Task: among 9 crystals of space group R3, find one with a minimum optical phonon frequency of 117 cm⁻¹ ± 3 cm⁻¹. Candidates are calculated one by one with r2SCAN in the unnamed plane-wave code.

From earlier calculations, the mean nearest-neighbour distance is available for every candidate. These values are tabulated below.

```
candidate,mean nearest-neighbour distance (Å)
GaIn3O6,2.0453
Al3GaO6,1.8670
Lu2MgHfO6,2.0810
Y3AlO6,2.0339
La4Y2O9,2.3443
HfZn2SnO6,1.9970
AlGa5N6,1.9213
KLiTa2O6,2.0070
Mg2SiGeSe6,2.5156
```

Previous results show that, for crystals of space group R3, the mean nearest-neighbour distances and minimum optical phonon frequencies mostly move in opposite directions: a larger mean nearest-neighbour distance goes with a lower minimum optical phonon frequency. The choice was made accordingly.

The first candidate is Y3AlO6. Its minimum optical phonon frequency comes out as 162 cm⁻¹. Above target, hence a candidate with a larger mean nearest-neighbour distance: Lu2MgHfO6 (mean nearest-neighbour distance 2.0810 Å) gives 119 cm⁻¹. With this result the search ends, since this crystal is the one being looked for.